Finding the strain along [0001] under uniaxial stress at which PbTe (NiAs type) reaches a target extinction coefficient at 589 nm

At what strain along [0001] under uniaxial stress is the extinction coefficient at 589 nm of PbTe (NiAs type) 4.221, to within 0.005? We find out with PBEsol calculations in VASP. Runs are possible only at -2, -1, 0, +1 and +2 %.

At 0 %, the first result is 4.246. This exceeds the target, but one result cannot say which way to move. A second run at -1 % gives 4.278. A straight line through the last two results puts the target at roughly +0.8 %. At +1 %, the nearest setting available, the value is 4.223. This lies within the tolerance, so the search ends after three runs.